# Volume per atom of YAuO2 (P6_3/mmc) as a function of biaxial strain in the (0001) plane

Target: volume per atom of YAuO2 (P6_3/mmc) equal to 17.53 Å³ ± 0.05 Å³, varying the biaxial strain in the (0001) plane. Method: PBE, run in Quantum ESPRESSO. Only the settings -1.5, 0, +1.5 and +3 % can be computed.

The first run, at −1.5 %, gives 16.52 Å³. It is known that stretching a crystal usually gives it more volume. With the present value too low, the next run uses 0 % and gives 16.86 Å³.

From the last two runs a linear estimate gives about +3.0 %, so the next run is at +3 %, the nearest setting to it. It returns 17.53 Å³. With this result the target of 17.53 Å³ is reached within the tolerance, and the search stops.